Goal: an electron affinity of 3.20 eV, within 0.10 eV, among 15 films that contain silicon. Candidates are run singly with HSE06@PBE in GPAW. Crystal structures were relaxed beforehand with r2SCAN. The band gap of each candidate is known from earlier calculations and is listed below.

| candidate | crystal structure | film | band gap (eV) |
|---|---|---|---|
| Si5Sn(11-20) | P3m1 | 6.0 Å, H-capped | 2.10 |
| Si3N4(0001) | P6_3/m | 7.3 Å | 3.36 |
| Si3As3N(0001) | P6_3/m | 3.8 Å | 2.87 |
| Si3Ge2(001) | C2/m | 16.1 Å, H-capped | 1.50 |
| ZnSiAsP(010) | Cc | 7.7 Å | 1.42 |
| Si4GeSn(11-20) | P3m1 | 6.1 Å, H-capped | 2.08 |
| GeSiC2(100) | P-4m2 | 11.0 Å, H-capped | 2.78 |
| Cs2SiF6(110) | Fm-3m | 9.4 Å | 8.42 |
| SiGe(010) | Cm | 3.9 Å, H-capped | 2.80 |
| Sr2HfSiO6(110) | Fm-3m | 5.5 Å | 3.04 |
| MgSiN2(010) | Pna2_1 | 16.2 Å | 4.37 |
| HfSiO4(010) | Cmmm | 16.4 Å | 3.41 |
| SiGe2(100) | Imma | 5.9 Å, H-capped | 2.18 |
| Si3Ge2Sn(11-20) | P3m1 | 8.1 Å, H-capped | 1.80 |
| SiC(10-10) | wurtzite | 13.4 Å, H-capped | 3.58 |

For films that contain silicon, earlier results link a larger band gap to a smaller electron affinity in most cases. This trend guides which candidate comes next.

Candidate one, SiGe(010), yields 2.59 eV.

The result is below target. Next is Si3Ge2Sn(11-20), with a smaller band gap of 1.80 eV, giving 3.14 eV.

This is close enough to 3.20 eV. The crystal sought has been found after two runs.